The aim was to find the pressure for which AlGaPN (R3m) has a lattice parameter c of 17.1119 Å, to a tolerance of 0.0100 Å. Calculations were carried out with PET-MAD-S 1.6 in UPET. Runs are available at 0, 2.5, 5 and 10 GPa and at no other settings.

We began at 0 GPa, which yielded 17.3657 Å. The value obtained so far was too high. Since pressure usually shortens the lattice parameters, the next run used 5 GPa, which gave 17.2199 Å. From a linear estimate through the last two runs, the target should be reached at roughly 8.7 GPa. At 10 GPa, the closest accessible setting, the value was 17.1076 Å. With this value inside the tolerance, the search was concluded.